At what biaxial strain in the (001) plane does the strain normal to the plane of MgZnO2 (Cm) come to 1.61 %, within 0.20 %? To find out, calculations were run with LDA in SIESTA 5.4.2. Calculations are available only at the settings -1.5, -0.75, +0.75 and +1.5 %.

The initial run is made at -0.75 % and gives 0.83 %. It is established that a crystal that is stretched in a plane usually gets thinner across it. Since the value so far is too low, the search moved to -1.5 %, where the calculation gave 1.64 %. The result falls within the tolerance, which ends the search after two runs. Exactly 1.61 % would correspond, by interpolation between the runs, to about -1.472 %.